Goal: find among 10 crystals that contain antimony a crystal whose maximum zone-centre phonon frequency without LO shift is 133 cm⁻¹, within 9 cm⁻¹. Each candidate was calculated separately with PET-OMat-S in UPET. Earlier calculations had given the mean nearest-neighbour distance for every candidate, as shown in the following table.

```
candidate    structure  mean nearest-neighbour distance (Å)
AlGa4Sb2As3        R3m                               2.5391
In5SbAs3P          R3m                               2.6702
LuSbAs              C2                               2.8156
YBiSbBrO4       I4/mmm                               2.3515
Al4SbAs3         P-43m                               2.5233
Ga5Sb2As2P         R3m                               2.5026
In2Au2PdSb         R3m                               2.7569
AlIn6Sb4P3         R3m                               2.6654
Ag12Sn3Sb         Pmm2                               2.9785
LuMn2Sb2         P-3m1                               2.7776
```

Earlier results for crystals that contain antimony showed that those with a larger mean nearest-neighbour distance mostly have a lower maximum zone-centre phonon frequency without LO shift. This guided the choice of candidates.

First calculated was AlIn6Sb4P3, with a maximum zone-centre phonon frequency without LO shift of 307 cm⁻¹. The value was above the target. We moved to a larger mean nearest-neighbour distance and took Ag12Sn3Sb (2.9785 Å), which gave 137 cm⁻¹. So this was the crystal in question, found after two runs.